Using PBE in CP2K, the formation energy of 10 crystals that contain ruthenium is calculated one at a time until one comes to -0.2286 eV/atom, within 0.0400 eV/atom. From earlier calculations, the mean nearest-neighbour distance of each candidate is already known. Here they are:

| candidate | structure | mean nearest-neighbour distance (Å) |
|---|---|---|
| CoNiRuSi6 | P3m1 | 2.3370 |
| CoNiRu2Si8 | C2/m | 2.3314 |
| TiTaCoRu | P4mm | 2.6506 |
| TaRuGe | P4/nmm | 2.5411 |
| NiPd2RuSi4 | Pm | 2.3912 |
| NbRuW2O8 | Cmmm | 1.9859 |
| RuGe | P2_13 | 2.4739 |
| TaCoRu2 | P4/mmm | 2.7001 |
| Ru3Sb | Pmmn | 2.7030 |
| RuO2 | rutile | 1.9620 |

In earlier results for crystals that contain ruthenium, the ones with a larger mean nearest-neighbour distance were mostly also the ones with a higher formation energy, and that guided the order of the search.

Starting with CoNiRu2Si8, the result was -0.3324 eV/atom.

Since the result is below the target, I moved to a larger mean nearest-neighbour distance and took NiPd2RuSi4 (2.3912 Å), which gave -0.5316 eV/atom.

With NiPd2RuSi4, the result went the wrong way, which shows that the mean nearest-neighbour distance doesn't decide everything. I continued the search. Since the result is below the target, I moved to a larger mean nearest-neighbour distance and took TaRuGe (2.5411 Å), which gave -0.1193 eV/atom.

The linear estimate from the last two results is a mean nearest-neighbour distance of about 2.5014 Å. The remaining candidate nearest to that is RuGe, at 2.4739 Å, and it gave -0.2180 eV/atom.

That matches the target of -0.2286 eV/atom within the tolerance, so this is the crystal I was looking for. It took four runs to find it.